The volume per atom across crystals of space group R-3c and the crystal closest to a target

The task: find, among 9 crystals of space group R-3c, a crystal whose volume per atom is 11.56 Å³ within 0.20 Å³. We run LDA in VASP, one candidate at a time.

For all candidates the mean atomic mass is known in advance:

| candidate | mean atomic mass (u) |
|---|---|
| TiCO3 | 21.6 |
| Al2O3 | 20.4 |
| Ga2O3 | 37.5 |
| Fe2O3 | 31.9 |
| In2O3 | 55.5 |
| InF3 | 43.0 |
| Ti2O3 | 28.7 |
| AlH3 | 7.5 |
| LiNO3 | 13.8 |

In earlier results for crystals of space group R-3c, the volume per atom was mostly larger where the mean atomic mass was higher. This tells us which candidate to try next.

For AlH3, the first candidate, the volume per atom is 7.80 Å³.

Below the target, so a higher mean atomic mass is next: InF3 with 43.0 u. Result: 13.42 Å³.

Drawing a line through the last two points, the target sits near a mean atomic mass of 31.3 u. Fe2O3 comes closest with 31.9 u and gives 8.21 Å³.

A linear estimate through the last two points suggests a mean atomic mass near 39.0 u. Ga2O3, with 37.5 u, is the nearest candidate left, and it gives 9.47 Å³.

After four runs, the picture is this: the rule points to a mean atomic mass somewhere from 37.5 u to 43.0 u, and we have no untried candidate inside that range. The nearest result came from InF3, with 13.42 Å³.